## Search among crystals of space group P6_3/mmc for a crystal with a prescribed elastic constant C44

Among 14 crystals of space group P6_3/mmc, we searched for one with an elastic constant C44 of 39 GPa, within 4 GPa, calculating one candidate at a time with SIESTA at the LDA level.

For each candidate, the table below gives the mean nearest-neighbour distance obtained in earlier calculations.

| candidate | mean nearest-neighbour distance (Å) |
|---|---|
| Ge | 2.4474 |
| BaInP | 2.9318 |
| Na3P | 2.8258 |
| InS | 2.5171 |
| LiSnPb | 3.0709 |
| Sn | 2.8095 |
| NaTaO2 | 2.1632 |
| InCuO2 | 1.8966 |
| NaAuSe | 2.7619 |
| Na3Sb | 3.0530 |
| InSe | 2.6423 |
| WMoN2 | 2.1514 |
| Na3As | 2.8888 |
| CdSe | 2.6400 |

Since earlier results for crystals of space group P6_3/mmc show that a larger mean nearest-neighbour distance mostly goes with a lower elastic constant C44, the candidates are chosen with this in mind. For the first candidate, NaTaO2, the calculation gives 98 GPa. As the result is too high, InS was taken next because of its larger mean nearest-neighbour distance, 2.5171 Å, and it gives 13 GPa. On a linear estimate, the target should be met at a mean nearest-neighbour distance near 2.4088 Å. Ge, with a mean nearest-neighbour distance of 2.4474 Å, is the nearest of the remaining crystals and gives 38 GPa. Since this lies within the tolerance, this crystal is the one that was looked for, and three runs were needed in all.